Screening crystals of space group F-43m by formation energy

The aim is to find, among 8 crystals of space group F-43m, one with a formation energy of −1.1841 eV/atom, within 0.1000 eV/atom. Candidates are calculated one by one with r2SCAN in VASP.

Each candidate's mean nearest-neighbour distance is already known from earlier calculations, as listed below.

```
candidate	mean nearest-neighbour distance (Å)
LaTiAlGeO6	2.05
Sc4MnZnSe8	2.56
CsClO4	1.76
MgSc4ZnS8	2.45
BaSrZrHfO6	2.24
CuAgPdSb	2.79
TaW2Mo	2.77
BaSrZrSnO6	2.23
```

Earlier results for crystals of space group F-43m show that those with a larger mean nearest-neighbour distance mostly have a higher formation energy. This guides the choice of candidate.

Starting with LaTiAlGeO6 gives −2.9311 eV/atom.

Too low. Next comes MgSc4ZnS8, with a larger mean nearest-neighbour distance of 2.45 Å. Result: −1.9636 eV/atom.

A linear estimate from the last two results gives a mean nearest-neighbour distance of about 2.77 Å. The closest remaining candidate is TaW2Mo, with 2.77 Å. It gives −0.1127 eV/atom.

The last two results, joined by a straight line, reach the target at a mean nearest-neighbour distance of about 2.58 Å. Of those left, Sc4MnZnSe8 (2.56 Å) is closest. It gives −1.6659 eV/atom.

After four runs, no match has been found. The results and the guiding rule place the mean nearest-neighbour distance of the wanted crystal between 2.56 Å and 2.77 Å, but no untried candidate lies in that interval. The nearest value came from Sc4MnZnSe8: −1.6659 eV/atom.